Using VASP with PBEsol, I determine at which biaxial strain in the (010) plane the density of states near the Fermi level of AlGa2InSbAs3 (Pmm2) is 0.044 states/eV per atom, to within 0.004 states/eV per atom. I can run the calculations only at the following settings: -4.5, -3, -1.5 and 0 %.

I begin with a run at 0 % and obtain 0.015 states/eV per atom. I began at the extreme setting of the range. That result fell short of the target, which leaves only the settings on one side. With −3 % I get 0.043 states/eV per atom. This is within the tolerance, so I stop here.